Finding a target effective hole mass in crystals that contain indium

Among 13 crystals that contain indium, we look for an effective hole mass of 0.398 mₑ within 0.080 mₑ. Candidates are run one after another, with PBEsol in the unnamed plane-wave code.

Earlier calculations give the band gap of each candidate. They are listed below.

\begin{tabular}{lr}
\hline
candidate & band gap (eV) \\
\hline
In4TeS3 (Pm) & 0.4 \\
NbInO4 (P-4m2) & 2.0 \\
Y3Ga2InN6 (Cm) & 1.3 \\
Al2GaInSbAs3 (P1) & 0.4 \\
AlGa2In3N6 (P31m) & 0.6 \\
Al5In2SbAsP5 (Cm) & 0.8 \\
Al5InSb6 (Pmm2) & 1.0 \\
Al2InP3 (P3m1) & 1.2 \\
YGa2In3N6 (P3m1) & 0.6 \\
Al2In3As5 (Imm2) & 0.4 \\
ScInCdO4 (R3m) & 1.3 \\
ScAlGa4In2Se12 (P1) & 0.6 \\
ScGa2InO6 (P1) & 2.2 \\
\hline
\end{tabular}

In crystals that contain indium, a larger effective hole mass mostly goes with a larger band gap, according to earlier results. This guides the search.

We calculate ScGa2InO6 first and get 4.091 mₑ. Too high. Next is In4TeS3, whose band gap is smaller, at 0.4 eV. The result is 0.382 mₑ. This crystal fits, and the search is done after two runs.